## Target maximum atomic spin moment among crystals that contain barium

Target: a maximum atomic spin moment of 3.886 μB ± 0.100 μB, sought among 8 crystals that contain barium. Each candidate is a separate r2SCAN calculation in GPAW. The crystal structures had been relaxed beforehand with PBEsol, not with the method used for these calculations.

Values of density of states near the Fermi level from earlier calculations are listed for every candidate below.

| candidate | structure | DOS within 0.2 eV of the Fermi level (states/eV per atom) |
|---|---|---|
| Ba2TaRuO6 | Fm-3m | 0.3 |
| BaYFeCuO5 | P4mm | 0.1 |
| Ba2SrRuS6 | R-3 | 0.6 |
| Ba2NbFeO6 | P4/mmm | 0.1 |
| BaLaFe2O6 | Fm-3m | 0.2 |
| Ba2SrRuSe6 | R-3 | 0.5 |
| Ba2SrRuO6 | R-3 | 0.5 |
| BaYMnCuO5 | P4mm | 0.2 |

Among crystals that contain barium, a higher density of states near the Fermi level has mostly gone with a smaller maximum atomic spin moment in earlier results. The search used this as a guide.

The first candidate is BaYMnCuO5, with a maximum atomic spin moment of 3.453 μB. To bring the value up, a candidate with a lower density of states near the Fermi level is needed. BaYFeCuO5, whose density of states near the Fermi level is 0.1 states/eV per atom, gives 3.870 μB. This crystal meets the target within the tolerance, and the search finished after two runs.